Among 12 crystals that contain silver, which one has a transverse speed of sound of 2.8 km/s (within 0.1 km/s)? We compute candidates singly with PBEsol in VASP. From earlier calculations we already know the volume per atom of every candidate. The table collects these values.

```
candidate,structure,volume per atom (Å³)
NaTa2AgO6,Amm2,12.3
ZrAg,P4/nmm,19.4
Ag2AuPd,P-6m2,16.2
CuAgIrRu,P4mm,13.9
AgRu3,I4/mmm,14.0
AlAg,WC type,16.2
TlAgS2,I-42d,24.9
LaMg2Ag,Heusler,23.0
YAgS2,P3m1,22.3
ZrTiAg,P4/nmm,18.5
ScGaAg2S4,I-42m,22.0
TaCo2Ag,P4/mmm,13.1
```

We let earlier results guide the choice: for crystals that contain silver, the transverse speed of sound is mostly lower where the volume per atom is larger.

A first calculation for AlAg yields 2.3 km/s. That is too low, so we take a crystal with a smaller volume per atom: TaCo2Ag, with 13.1 Å³. It gives 2.9 km/s. With this the target 2.8 km/s is reached, and this crystal is our answer. The search uses two runs.